### Which of the crystals that contain indium has the wanted transverse speed of sound

The target is a transverse speed of sound of 2.660 km/s, within 0.070 km/s. The candidates are 10 crystals that contain indium. They are calculated one after the other with r2SCAN+D3(BJ) in the unnamed code.

The table lists the volume per atom of each candidate from earlier calculations.

```
candidate           volume per atom (Å³)
Al3Ga2InP6 (P31m)                 20.954
AlInAsP (P3m1)                    23.901
ScInCu2O4 (P-3m1)                 13.045
AlGaInN3 (Cc)                     12.123
In2AsP (R3m)                      26.722
InP (zinc blende)                 25.418
In4AsP3 (Cm)                      26.054
YSc2InN4 (I4/mmm)                 12.457
InAs (zinc blende)                28.082
ZnGaIn3CdO8 (R3m)                 12.592
```

Among crystals that contain indium, those with a larger volume per atom mostly have a lower transverse speed of sound. We use this trend to choose the next candidate.

For the first candidate, YSc2InN4, the transverse speed of sound is 4.724 km/s. Too high. Next comes InAs, whose volume per atom is larger at 28.082 Å³. Its result is 2.276 km/s. By a linear estimate, the target corresponds to a volume per atom of about 25.631 Å³. Among those left, InP (25.418 Å³) is closest. The calculation gives 2.687 km/s. This is within the tolerance. The search is complete.